Searching crystals that contain molybdenum for one with the wanted Debye temperature

To find which of 8 crystals that contain molybdenum has a Debye temperature within 10.0 K of 553.7 K, I calculated the candidates in turn with PET-OMAD-S, using UPET.

Earlier calculations give the volume per atom for each candidate, as follows:

| candidate | structure | volume per atom (Å³) |
|---|---|---|
| ZrMo2 | cubic Laves | 17.8 |
| TiMoSi2 | P-6m2 | 14.6 |
| TaMoN2 | Pmma | 10.1 |
| TiMoCN | P4/mmm | 9.8 |
| MoP | NiAs type | 14.1 |
| BaSrMo2O8 | I-4 | 15.4 |
| HfW2Mo3N6 | P-3m1 | 10.1 |
| NbMo3 | Fm-3m | 15.8 |

The choice was guided by earlier results on crystals that contain molybdenum: those with a larger volume per atom mostly have a lower Debye temperature.

The first crystal I calculated was HfW2Mo3N6, which gave 607.7 K. The result exceeded the target, and a candidate with a larger volume per atom was chosen, MoP at 14.1 Å³. This gave 560.6 K. So this is the crystal I was looking for, and I stopped after two runs.